**Adjusting pressure to set the mean nearest-neighbour distance of MgGeO2 (Amm2)**

The question was at which pressure the mean nearest-neighbour distance of MgGeO2 (Amm2) reached 1.971 Å, within 0.002 Å. It was answered with PET-OMat-S calculations in UPET. Runs were available for 0, 5, 10 and 15 GPa, and only for these.

At 5 GPa, the starting point, the result was 1.983 Å. The result up to this point was too high, and pressure usually brings the atoms closer together. The search accordingly moved to 15 GPa, where the value was 1.960 Å. Taking a straight line through the previous two runs, the target lay at about 10.2 GPa. 10 GPa was the nearest setting available and gave 1.971 Å. Since this met the target within the tolerance, the search was complete after three runs.